### A crystal with a chosen density from among crystals of space group I4_1/amd

Which of 12 crystals of space group I4_1/amd has a density of 10.649 g/cm³, within 0.200 g/cm³? We calculate the density one candidate at a time with r2SCAN in VASP. The mean atomic mass is already known for each candidate and is listed below.

```
candidate  mean atomic mass (u)
As2S                       60.6
As2Te                      92.5
Ni                         58.7
Tl                        204.4
As2Se                      76.3
Ag                        107.9
MoS2                       53.4
Sn                        118.7
ZrSiO4                     30.6
Se                         79.0
Cr                         52.0
Rh                        102.9
```

For crystals of space group I4_1/amd, earlier results suggest that the density is mostly higher where the mean atomic mass is higher, and the search follows this trend.

Starting with ZrSiO4, we obtain a density of 4.633 g/cm³. The result is below the target. Next is Sn, with a higher mean atomic mass of 118.7 u, giving 7.150 g/cm³. Since the value falls short, we try Tl, whose mean atomic mass is higher at 204.4 u. It gives 10.748 g/cm³. The search ends here, since this crystal is the one that matches 10.649 g/cm³.